The question is which of 13 crystals that contain oxygen reaches a band gap of 3.052 eV, to within 0.100 eV. Each candidate is calculated in turn using vdW-DF-cx in VASP. The calculations used crystal structures that had been relaxed beforehand with r2SCAN. For every candidate, the mean atomic mass is known beforehand, as shown below.

<table>
<tr><th>candidate</th><th>mean atomic mass (u)</th></tr>
<tr><td>TaNbO5 (P2_1/m)</td><td>50.6</td></tr>
<tr><td>ZrTiO4 (Pmmm)</td><td>33.8</td></tr>
<tr><td>Ag2BiO3 (Pnn2)</td><td>78.8</td></tr>
<tr><td>Ba2PdO3 (Immm)</td><td>71.5</td></tr>
<tr><td>TiGe3O8 (Pmmm)</td><td>32.8</td></tr>
<tr><td>Sr2MgTeO6 (Fm-3m)</td><td>42.3</td></tr>
<tr><td>SrHfSnPbO6 (Pmmm)</td><td>68.8</td></tr>
<tr><td>SiGe3O8 (Pmmm)</td><td>31.2</td></tr>
<tr><td>KTaO3 (cubic perovskite)</td><td>53.6</td></tr>
<tr><td>NbAlO4 (Cmc2_1)</td><td>30.6</td></tr>
<tr><td>Ge3SnO8 (Pmmm)</td><td>38.7</td></tr>
<tr><td>HfWO4 (I4_1md)</td><td>71.1</td></tr>
<tr><td>Na2GeO3 (Cmc2_1)</td><td>27.8</td></tr>
</table>

For crystals that contain oxygen, earlier results show that a higher mean atomic mass mostly goes with a smaller band gap, and the choice of candidates followed this trend.

1. The first calculation, for Na2GeO3, gives 3.256 eV.
2. The result is above the target, so we choose a crystal with a higher mean atomic mass, namely SiGe3O8 (31.2 u). It gives 2.527 eV.
3. A straight line through the last two results puts the target at a mean atomic mass of about 28.8 u. Of the remaining candidates, NbAlO4 comes nearest (30.6 u), and it gives 3.100 eV.

This crystal meets the target within the tolerance, which ended the search after three runs.